Calculations with PBE in GPAW 26.7.0 are made one candidate at a time, to find which of 10 crystals of space group Cm has a band gap of 0.591 eV, within 0.060 eV. These values rest on structures that had already been relaxed with a different method, r2SCAN.

Already on hand for all candidates is the mean atomic mass, given below.

```
candidate,mean atomic mass (u)
Al2AsP,39.96
In5Ag4Sn3,113.48
Mg3ZnSeS3,39.18
Si4GeSn2C5,40.20
MgGe2SnN4,43.04
Mg2ZnCdSe2S2,56.06
Ga5Sb4As,91.06
Al3Ga2Sb4As,78.24
Nb3WC2,81.10
Ga6Sb5As,91.84
```

A useful pattern holds for crystals of space group Cm in earlier results: a higher mean atomic mass mostly comes with a smaller band gap.

To begin, Ga6Sb5As is calculated. Its band gap is 0.000 eV. Below the target, then. Next in line is Nb3WC2, chosen for its lower mean atomic mass of 81.10 u, and it gives 0.000 eV. To bring the value up, a crystal with a lower mean atomic mass is chosen: Mg2ZnCdSe2S2, at 56.06 u. It gives 0.574 eV. This crystal fits, and the search ends here.